**Picking one of the crystals of space group P3m1 that contain palladium by its Debye temperature**

The task is to find which of 10 crystals of space group P3m1 that contain palladium reaches a Debye temperature of 356.46 K ±3.00 K. Candidates are run one by one with EAM in LAMMPS 22 Jul 2025.

Here are the candidates with their mean nearest-neighbour distance, taken from earlier calculations:

```
candidate,mean nearest-neighbour distance (Å)
FeCoPd,2.55
CoPdPt,2.61
Fe2PdPt,2.56
Co2Ni3Pd,2.50
Co11Pd3,2.51
Fe2NiPd,2.55
Co3Ni2Pd5,2.58
NiPd,2.59
CoNiPd,2.53
Co3Ni2Pd,2.50
```

Earlier results for crystals of space group P3m1 that contain palladium show that a larger mean nearest-neighbour distance mostly goes with a lower Debye temperature, which guides the choice here.

First candidate CoNiPd, result 342.07 K. Fell short. Next, Co11Pd3, whose mean nearest-neighbour distance is smaller at 2.51 Å, gives 358.19 K. It matches 356.46 K, which ends the search after two runs.